Among 11 crystals that contain sodium, I look for a transverse speed of sound of 2.054 km/s within 0.050 km/s. Each candidate is calculated in turn with PBEsol in VASP. The following table lists the mean atomic mass of all candidates, which is known beforehand.

| candidate | structure | mean atomic mass (u) |
|---|---|---|
| NaLi3Te2 | Pn-3m | 49.8 |
| NaPt2 | cubic Laves | 137.7 |
| Na4ICl3 | Pm-3m | 40.7 |
| NaGe2 | CdI2 type | 56.1 |
| NaGa2AgTe4 | I-4 | 97.6 |
| Na3CaLuSe4 | P-43m | 66.7 |
| NaLi3S2 | Pn-3m | 18.0 |
| Na4HCl3 | Pm-3m | 24.9 |
| NaLaS2 | R-3m | 56.5 |
| KNa7Se4 | P-43m | 43.0 |
| NaBiSe2 | R-3m | 97.5 |

For crystals that contain sodium, earlier results indicate that the transverse speed of sound is mostly lower where the mean atomic mass is higher. This guides my choice.

NaGa2AgTe4 is calculated first and gives 1.196 km/s.

The result falls short of the target. I therefore choose NaLi3Te2, whose mean atomic mass is lower at 49.8 u, and obtain 2.030 km/s.

This crystal matches the target of 2.054 km/s within the tolerance, so it is the one I was looking for. The search took two runs.